The question is which of 11 films with (110) faces has an electron affinity of 4.1 eV, within 0.1 eV. The electron affinity is calculated for one candidate at a time with PBEsol+D3 in SIESTA 5.4.2. Values of mean nearest-neighbour distance known from earlier calculations are listed below for each candidate:

| candidate | crystal structure | film | mean nearest-neighbour distance (Å) |
|---|---|---|---|
| GaCuSe2(110) | I-42d | 5.9 Å | 2.38 |
| Sn2IF3(110) | Cmcm | 12.2 Å | 2.38 |
| RbI(110) | CsCl type | 18.5 Å | 3.75 |
| CdTe(110) | zinc blende | 18.4 Å | 2.77 |
| AlAs(110) | zinc blende | 22.3 Å | 2.45 |
| RbCl(110) | CsCl type | 11.0 Å | 3.33 |
| ZnS(110) | zinc blende | 7.7 Å | 2.28 |
| Zn2CdO3(110) | Cmc2_1 | 10.1 Å | 1.97 |
| ZnF2(110) | rutile | 6.8 Å | 1.97 |
| In2Ge2O7(110) | C2/m | 10.6 Å | 1.85 |
| ZnO(110) | zinc blende | 9.7 Å | 1.92 |

The choice was guided by a trend seen in earlier results for films with (110) faces: a larger mean nearest-neighbour distance mostly comes with a smaller electron affinity.

A first calculation for In2Ge2O7(110) yields 5.9 eV. This is too high, so a crystal with a larger mean nearest-neighbour distance is taken next: AlAs(110), with a mean nearest-neighbour distance of 2.45 Å. It gives 4.4 eV. To bring the result down, CdTe(110) was tried, having a larger mean nearest-neighbour distance of 2.77 Å. It gives 4.1 eV. This crystal is thus the one that was sought, found after three runs.